Objective: a band gap of 3.24 eV ± 0.10 eV among 10 crystals that contain gallium. Method: HSEsol in VASP, one candidate per run. Structures used here come from an earlier relaxation with PBE. For guidance, the mean atomic mass of each candidate is known and tabulated here.

| candidate | mean atomic mass (u) |
|---|---|
| GaSb (wurtzite) | 95.7 |
| AlGaSbAs (Pm) | 73.3 |
| Cs2GaAgBr6 (Fm-3m) | 92.3 |
| Al4GaInSb6 (P3m1) | 85.3 |
| Ga3AlAs4 (P-43m) | 67.0 |
| Sc2GaInCd2O8 (C2/m) | 44.8 |
| GaIr (CsCl type) | 131.0 |
| AlGa2BiN4 (Pm) | 53.9 |
| GaInO3 (R3c) | 46.5 |
| AlGa5N6 (R3) | 38.3 |

Earlier results for crystals that contain gallium show that those with a higher mean atomic mass mostly have a smaller band gap. This guides the choice of candidates.

Starting with GaIr, the calculated band gap is 0.00 eV. Below target. The next candidate, AlGa2BiN4, has a lower mean atomic mass of 53.9 u and returns 0.47 eV. Too low. Moving to a lower mean atomic mass, AlGa5N6 (38.3 u) is calculated and yields 3.32 eV. This crystal meets the target, and no further candidates need to be checked.